### Adjusting the share of As replaced by P to reach a set transverse speed of sound in Al2In3As5 (Imm2)

To establish the share of As replaced by P that gives Al2In3As5 (Imm2) a transverse speed of sound of 2.541 km/s (tolerance 0.030 km/s), a series of SevenNet-0 calculations was performed with SevenNet. Runs are available at 0, 20, 60, 80 and 100 % and at no other settings.

The search started at 80 %, where the value obtained was 2.682 km/s. As this exceeds the target and the direction of change was not yet known, we performed a further calculation at 20 %, which yielded 2.252 km/s.

The last two results, joined by a straight line, point to about 60 %. A calculation at the nearest available setting, 60 %, gave 2.522 km/s. The result is within the tolerance, and no further runs were needed. In total the search took three runs.